Using PET-MAD-S 1.6 in UPET, we searched for the biaxial strain in the (11-20) plane at which the density of LiCoO2 (R-3m) equalled 5.137 g/cm³ within 0.008 g/cm³. The available settings were -1.5, -1, -0.5 and 0 %, and no calculations were made between or beyond them.

We began at −1.5 % and obtained 5.199 g/cm³.

At this stage the value was too high. It is known that stretching a crystal usually lowers its density. The search therefore continued with −1 %, and the result was 5.158 g/cm³.

The direction was right, though the step was too small. A run at −0.5 %, further along, gave 5.118 g/cm³.

The runs for −1 % and −0.5 %, neighbours among the available settings, lay on either side of 5.137 g/cm³. Both were outside the tolerance, so no setting was found. The nearer result was 5.118 g/cm³ for −0.5 %. Along a straight line between the two results, the target would have been reached at about −0.74 %.